Finding the share of P replaced by Sb that gives In4AsP3 (P-43m) a chosen formation energy

We want the share of P replaced by Sb at which In4AsP3 (P-43m) has a formation energy of −0.143 eV/atom, give or take 0.002 eV/atom, and find it with PBE in VASP. We can run calculations at 0, 33.3, 66.7 and 100 % and at no other settings.

The search begins with a run at 0 %, giving −0.230 eV/atom. The first setting tried sits at the edge of the range, and the result was too low. Only settings on one side are left to try. 33.3 % comes next and yields −0.171 eV/atom.

That was a move in the right direction, though not far enough, so we go on to 100 %, which gives −0.138 eV/atom. With the target bracketed by the runs at 33.3 % and 100 %, a run at 66.7 % in between follows. It gives −0.143 eV/atom. That is close enough to the target of −0.143 eV/atom, and the search stops after four runs.